## Setting the thickness of a film with (10-10) faces to match a wanted density of states near the Fermi level for MnPdTe2 (P-3m1)

We want to find the thickness of a film with (10-10) faces at which MnPdTe2 (P-3m1) has a density of states near the Fermi level of 0.533 states/eV per atom, give or take 0.006 states/eV per atom. The runs use LDA in SIESTA. The structures used here were relaxed beforehand with PBEsol. The set of settings that can be run is fixed to 3.6, 7.1, 10.7 and 14.3 Å.

To begin, we calculate at 10.7 Å. The result is 0.557 states/eV per atom. We are above the target, but one run does not give us a slope. At 3.6 Å, the next run gives 0.656 states/eV per atom. Since the value moved away from the target, we switch direction and calculate at 14.3 Å, which gives 0.535 states/eV per atom. The result of 0.535 states/eV per atom at 14.3 Å is within tolerance, and the search ends here after three runs.